# Finding the thickness of a film with (10-10) faces at which Zr2AlN (P6_3/mmc) reaches a set work function

For Zr2AlN (P6_3/mmc), the thickness of a film with (10-10) faces is sought that brings the work function to 4.10 eV, within 0.01 eV, using PBEsol calculations in Quantum ESPRESSO. No setting other than 5.6, 8.4, 11.2 and 14 Å can be run.

Run one, at 8.4 Å: 3.92 eV. Below the target, and with one run the way to go is unclear. The run at 14 Å gives 3.84 eV. The last step went the wrong way. The next run, on the other side at 5.6 Å, gives 4.10 eV. That result meets the target of 4.10 eV within the tolerance. The search stops after three runs.